Adjusting the biaxial strain in the (10-10) plane to set the minimum optical phonon frequency of CdCO3 (R-3c)

The task here is to find the biaxial strain in the (10-10) plane at which the minimum optical phonon frequency of CdCO3 (R-3c) comes to 91.1 cm⁻¹, within 0.7 cm⁻¹. We answer it by calculation with PBE in VASP 6.6.1. Calculations are available only at the following settings: -3.6, -2.4, -1.2 and 0 %.

The first run, at −2.4 %, gives 85.8 cm⁻¹. The value is too low. Since one run alone does not show which way to go, we make a second at −1.2 %, which gives 91.3 cm⁻¹.

That is within the tolerance, and the search stops here. For completeness, interpolation between the runs gives about −1.24 % for exactly 91.1 cm⁻¹.